Which share of Pd replaced by Ir gives Pd (fcc) the density we want?

For Pd (fcc), which share of Pd replaced by Ir gives a density of 14.020 g/cm³, within 0.500 g/cm³? I find out by running PBE calculations in VASP. You can choose among 0, 25, 50, 75 and 100 %, since these are the settings at which runs can be done.

I start at 0 % and get 11.555 g/cm³. Because the first setting was already the last one available in its direction, a value that is too low leaves me with one side to search. I pick 25 % and obtain 14.161 g/cm³. The result lies within the tolerance, so I am done after two runs. An interpolation between the runs gives about 23.6 % for exactly 14.020 g/cm³.